Suppose we need the lattice parameter c of InS (R-3m) to be 25.3835 Å, within 0.0300 Å. Calculations with r2SCAN+D3(BJ) in VASP tell us which share of S replaced by Se achieves this. Calculations are available only at the following settings: 0, 12.5, 62.5, 87.5 and 100 %.

Starting at 0 %, the result is 24.4329 Å. The opening run was placed at the edge of the range of settings. Its result fell short of the target, which leaves only the settings on one side to explore. Moving to 62.5 % gives 25.1043 Å. From a linear estimate based on the last two runs, the target should be reached near 88 %. The closest setting we can use is 87.5 %, and it yields 25.2833 Å. The last step went the right way but not far enough, so we go on to 100 %, which gives 25.3637 Å. This is within the tolerance, so the search ends here after four runs.